I looked for the share of Si replaced by Ge at which Si2As2O (Cmc2_1) has a density of 4.02 g/cm³, within 0.06 g/cm³. The runs used PBEsol in VASP. Keep in mind that the settings are limited to 0, 25, 50, 75 and 100 %.

At 100 %, the result was 4.93 g/cm³. The first run used a setting at one end of the range, and its value was too high. So only settings on one side are left. Next I tried 75 %. It gives 4.64 g/cm³.

A straight line through the last two runs reaches the target at about 22 %. The nearest available setting is 25 %. It gave 4.05 g/cm³. This lies within the tolerance of the target. The search took three runs.